**A screen of sheets that contain tellurium for a given work function**

Here we have 10 sheets that contain tellurium. We want one whose work function is 3.705 eV, give or take 0.020 eV. The runs use PBE+D3(BJ) in Quantum ESPRESSO 7.5, one candidate at a time.

The table shows the mean nearest-neighbour distance for each candidate. These values come from earlier calculations.

```
candidate                     form  mean nearest-neighbour distance (Å)
Ge2P2Te        parallel, P over Ge                                2.427
In2Te3                    3 layers                                2.940
InSbTe3               single layer                                2.974
LaTe3                     2 layers                                3.169
As2TeC2               single layer                                2.088
SnTe2      turned 180°, Te over Sn                                2.972
B2TeS2       turned 180°, S over B                                2.046
CuTe                  single layer                                2.590
SiTe2                     2 layers                                2.710
In3Te4                single layer                                2.935
```

Earlier results hold a useful hint for sheets that contain tellurium. Those with a larger mean nearest-neighbour distance tend to have a larger work function. So the mean nearest-neighbour distance guides the search. First we calculate As2TeC2. Its work function is 4.659 eV. Too high. We need a smaller mean nearest-neighbour distance, so we take B2TeS2 (2.046 Å). It gives 3.707 eV. It is within the tolerance, so the search ends with this crystal.